Adjustment of pressure to meet a minimum direct gap specification for SrHfAl2O6 (P4/mmm)

Target: a minimum direct gap of 4.69 eV for SrHfAl2O6 (P4/mmm), within 0.01 eV. The setting varied is pressure, and the minimum direct gap is calculated with HSE06@PBE using GPAW. Prior to the calculations, each structure was relaxed with PBEsol. Only the following settings can be checked: 0, 5, 10 and 15 GPa.

At 0 GPa, the starting point, the result is 4.66 eV.

Run one was made at the end of the range and returned too low a value. That leaves settings on one side only. 5 GPa comes next and gives 4.69 eV. Since this is within tolerance, the search ends after two runs.